**Finding the biaxial strain in the (0001) plane that gives NbSi7C8 (P3m1) a chosen mean nearest-neighbour distance**

Calculations with PBEsol in VASP 6.6.1 seek the biaxial strain in the (0001) plane at which the mean nearest-neighbour distance of NbSi7C8 (P3m1) equals 1.9113 Å, within 0.0010 Å. Runs can be made at -1.5, 0, +1.5 and +3 % only.

The first run is made at 0 %. The result is 1.9010 Å. The last result was too low. In general, stretching a crystal usually moves its atoms apart. This led to +3 % as the next setting, with a result of 1.9141 Å. The runs at 0 % and +3 % enclose the target. The next run, at +1.5 %, gives 1.9106 Å. This is close enough to the target. The search took three runs in all.

A full list of the runs follows. The table keeps the order in which they were made.

```
strain (%),mean nearest-neighbour distance (Å)
0,1.9010
3,1.9141
1.5,1.9106
```